The aim is to find, among 12 films with (001) faces, one with an electron affinity of 4.522 eV within 0.200 eV. Candidates are calculated one after the other with r2SCAN in VASP 6.6.1. The structures used here had been relaxed with PBE in a previous step.

For each candidate, the band gap from earlier calculations is given in the table.

| candidate | crystal structure | film | band gap (eV) |
|---|---|---|---|
| SnO2(001) | Pbcn | 10.6 Å | 0.90 |
| RbBH4(001) | F-43m | 17.4 Å | 6.36 |
| MgHf2O5(001) | Cmcm | 10.5 Å | 4.15 |
| GeSnO4(001) | P2/c | 10.1 Å | 1.16 |
| Li2HIO(001) | Pnma | 9.9 Å | 4.37 |
| TiWO4(001) | P2_1/c | 5.0 Å | 0.57 |
| HfTiO4(001) | P2/c | 10.2 Å | 2.61 |
| ZnAs(001) | Pbca | 11.5 Å | 0.86 |
| SnSe(001) | rock salt | 12.1 Å | 0.72 |
| SiGeO4(001) | P2/c | 7.0 Å | 3.33 |
| Al4GeO8(001) | C2/m | 15.2 Å | 2.47 |
| Ge5Se2O8(001) | – | 9 Å, Se at the surface | 1.56 |

Since earlier results for films with (001) faces mostly pair a larger band gap with a smaller electron affinity, the candidates are chosen accordingly. We start with RbBH4(001), which gives 0.494 eV. This lies below the target. With its smaller band gap of 2.47 eV, Al4GeO8(001) is calculated next and gives 4.450 eV. This result lies within the tolerance, so this crystal is the one looked for.